The question is which of 13 crystals of space group C2 has a formation energy of -1.46 eV/atom, within 0.10 eV/atom. We calculate the formation energy one candidate at a time with PBEsol in ABINIT 10.8.3. The table gives the mean atomic mass of each candidate, which is known in advance.

| candidate | mean atomic mass (u) |
|---|---|
| NaLi3Al4O8 | 17.5 |
| Si2SnO6 | 30.1 |
| Zr2HfSi2PbO12 | 45.3 |
| Si2CO6 | 18.2 |
| Li4YNbO6 | 25.5 |
| LiV2BiO7 | 39.1 |
| Cs2BiSbO4 | 82.6 |
| TiSi2O6 | 22.2 |
| B3SbO6 | 25.0 |
| B3BiO6 | 33.7 |
| Sb4Te3Se3 | 110.7 |
| SiC2O6 | 16.5 |
| GaWP | 94.8 |

Among crystals of space group C2, those with a higher mean atomic mass mostly have a higher formation energy as well, judging by earlier results. That shapes which candidate we try.

1. First up is Si2SnO6, with a formation energy of -2.33 eV/atom.
2. We fell short, so the next pick has a higher mean atomic mass. That is Zr2HfSi2PbO12, with 45.3 u, giving -2.61 eV/atom.
3. The result for Zr2HfSi2PbO12 goes the opposite way from what the rule of thumb suggests. Clearly more than mean atomic mass is at play here. We keep going. Since the value is too low, we try Cs2BiSbO4, which has a higher mean atomic mass of 82.6 u. Result: -1.43 eV/atom.

That matches the target of -1.46 eV/atom, and the search ends with this crystal.